## Finding the share of Si replaced by Sn at which Si (I4/mmm) reaches a given lattice parameter a

At which share of Si replaced by Sn does Si (I4/mmm) have a lattice parameter a of 8.02 Å, within 0.06 Å? The calculations below, done with MACE-MPA-0 in MACE, answer this. We can only run the calculations at 0, 25, 50, 75 and 100 %.

Run one, at 50 %: 7.37 Å. Since the result is too low and a single run shows no direction, I ran 100 % next. It gives 7.98 Å. This meets the target of 8.02 Å within the tolerance, and the search stops after two runs.